# Screening films that contain oxygen for a chosen ionisation energy

Which of 9 films that contain oxygen has an ionisation energy of 6.87 eV, within 0.10 eV? We answer this one candidate at a time. Each calculation uses PBE0@PBE in GPAW. All structures had been relaxed with PBE before this step. Each candidate's band gap was calculated before. The values are listed here.

| candidate | crystal structure | film | band gap (eV) |
|---|---|---|---|
| ZrGeO4(001) | I4_1/a | 5.3 Å | 6.066 |
| ZnO(10-10) | wurtzite | 14.2 Å | 3.138 |
| YNbO4(100) | P2_1 | 15.6 Å | 5.431 |
| CdSn2O3(100) | C2/m | 4.6 Å | 2.438 |
| HfSiO4(110) | F-43m | 8.7 Å | 3.233 |
| ZrHfO4(010) | P2_1/c | 9.8 Å | 6.731 |
| AlPO4(001) | P2_1 | 4.5 Å | 8.155 |
| SnSiO4(010) | Cmmm | 13.0 Å | 3.799 |
| Ta2O5(010) | Pmmn | 19.7 Å | 3.567 |

The choice rests on earlier results for films that contain oxygen. There, a larger band gap mostly comes with a higher ionisation energy.

1. ZrGeO4(001) is calculated first. Its ionisation energy is 9.08 eV.
2. The value is too high. We choose ZnO(10-10), whose band gap is smaller, at 3.138 eV. It returns 7.77 eV.
3. The result lies above the target. So we move to a smaller band gap. CdSn2O3(100), with 2.438 eV, gives 5.36 eV.

Result: no crystal found. According to the rule that guided the search, the band gap should fall between 2.438 eV and 3.138 eV. The untried candidates all lie outside this range. The nearest value came from ZnO(10-10), with 7.77 eV. In total, three runs were made.